**A worked search: the electron affinity of films that contain lithium**

In this example we had 11 films that contain lithium and wanted to find one with an electron affinity of 1.8 eV, within 0.1 eV. We calculated the electron affinity with PBE in Quantum ESPRESSO 7.5, one candidate at a time.

Before starting, we collected the band gap of every candidate from earlier calculations, as shown in the following table.

| candidate | crystal structure | film | band gap (eV) |
|---|---|---|---|
| Li2ScBiS4(010) | C2/m | 5.7 Å | 0.776 |
| Li3Al2GaO6(10-10) | P31m | 4.6 Å | 2.271 |
| Li2SO4(100) | P2_1/c | 8.1 Å | 5.814 |
| LiAlO2(11-20) | R-3m | 8.5 Å | 3.526 |
| LiTaO3(11-20) | R3c | 7.8 Å | 3.102 |
| NaLiCl2O8(010) | Amm2 | 3.4 Å | 5.305 |
| Li4WO4(101) | I4/m | 5.9 Å | 1.400 |
| Li2CdSiGe2(11-20) | R3m | 4.3 Å | 0.455 |
| LiHF2(11-20) | R-3m | 4.6 Å | 7.126 |
| LiZnN(110) | half-Heusler | 8.7 Å | 0.559 |
| Li2NbSbO6(11-20) | R-3 | 7.8 Å | 2.053 |

We used a trend seen in earlier results for films that contain lithium: those with a larger band gap mostly had a smaller electron affinity. This guided which candidate we picked.

1. We started with Li3Al2GaO6(10-10). Its electron affinity was 3.7 eV.
2. This was too high, so next we chose a crystal with a larger band gap: Li2SO4(100), whose band gap is 5.814 eV. It gave 1.3 eV.
3. From a linear estimate through the last two points, the target lay near a band gap of 5.076 eV. The nearest candidate left was NaLiCl2O8(010), with 5.305 eV. Its result was 2.1 eV.

This search did not find a crystal, and it is worth seeing why it stopped. The results so far, read through the search rule, placed the wanted band gap between 5.305 eV and 5.814 eV, and no untried candidate lay in that range. The closest one was NaLiCl2O8(010), with 2.1 eV. In total the search took three runs.